At which strain along [1-100] under uniaxial stress does the volume per atom of Ti2AlC (P6_3/mmc) reach 13.53 Å³, within 0.01 Å³? We answer this with calculations using PBEsol in VASP. The runs are limited to -3, -2, -1 and 0 %.

We start at 0 %. The result is 13.63 Å³. Our value is too high. It is known that stretching a crystal usually gives it more volume. This points to -1 % as the next setting. With -1 %, the value is 13.54 Å³. The value lies within the tolerance. We stop after two runs.